### Locating a chosen Young's modulus among crystals that contain phosphorus

This search looks for a Young's modulus of 81.14 GPa, within 2.00 GPa, among 11 crystals that contain phosphorus. Each candidate is calculated in turn with MACE-MPA-0+D3(BJ) in MACE 0.3.16. Known values of the volume per atom, from earlier calculations, are listed for each candidate in the table.

```
candidate          volume per atom (Å³)
Hg2GeSnAs3P (P1)                   25.7
Al3In2As3P2 (R3m)                  23.7
Ga2In8As8PN (C2)                   25.6
GaAlP2 (P-4m2)                     20.2
Al2GaIn4P7 (R3m)                   23.4
In5Sb2As2P (Imm2)                  30.2
In4SbAsP2 (P-42m)                  28.6
Ga5InAs3P3 (Pm)                    22.4
CdAgPO4 (Cmcm)                     12.7
Al6SbAs3P2 (Cm)                    22.6
Al3Ga2As3P2 (R3m)                  21.7
```

Earlier results for crystals that contain phosphorus show that a larger volume per atom mostly goes with a lower Young's modulus. This trend guides the choice of candidates.

The search begins with Ga5InAs3P3. Its Young's modulus is 96.23 GPa.

The value lies above the target, so we move to a larger volume per atom. Ga2In8As8PN has 25.6 Å³ and gives 58.73 GPa.

A straight line through the last two results puts the target at a volume per atom of about 23.7 Å³. Among the remaining candidates, Al3In2As3P2 comes nearest, at 23.7 Å³. It gives 79.81 GPa.

With this result inside the tolerance, the search identifies this crystal and stops.